## Matching a target exciton binding energy within crystals that contain oxygen

Among 11 crystals that contain oxygen, I want one whose exciton binding energy is 0.355 eV, within 0.080 eV. I run G0W0+BSE in VASP 6.6.1, one candidate after another. All structures had been relaxed with HSE06 first. Earlier calculations give the energy of the first bright exciton of each candidate:

```
candidate                  first bright exciton (eV)
Zr3TiO8 (I-42m)                                 4.96
BaZrAl2O6 (R32)                                 4.38
TiO2 (Pnma)                                     3.69
TiSiO4 (F-43m)                                  5.74
GeSnO4 (I-4)                                    5.22
Y2O3 (P-3m1)                                    6.31
Na2InH4BrO4 (P4/nmm)                            5.12
Li8TiSnO8 (Amm2)                                4.77
TiSi3O8 (P3m1)                                  5.53
Li3NbO4 (I-43m)                                 5.33
NaNbO3 (cubic perovskite)                       3.72
```

I rely on a trend seen in earlier results for crystals that contain oxygen: a higher energy of the first bright exciton usually means a larger exciton binding energy.

I begin with BaZrAl2O6 and get an exciton binding energy of 0.555 eV. The result is above the target, so the next pick has a lower energy of the first bright exciton. That is NaNbO3, with 3.72 eV, and it gives 0.327 eV. This is the crystal I was looking for.